## Search over pressure for a set volume per atom in ZnHgSeS (R3m)

For ZnHgSeS (R3m), at which pressure does the volume per atom come to 25.121 Å³ within 0.080 Å³? This is settled by PBE calculations in VASP 6.6.1. We can run at 0, 1, 2 and 4 GPa and at no other settings.

We begin at 2 GPa, which gives 24.270 Å³. Current result too low. Physically, pressure lowers the volume per atom. That points towards 0 GPa, which returns 25.168 Å³. Inside the tolerance, so no further runs are needed. Two runs in all. If one interpolates between the runs, the setting for exactly 25.121 Å³ comes out near 0.10 GPa.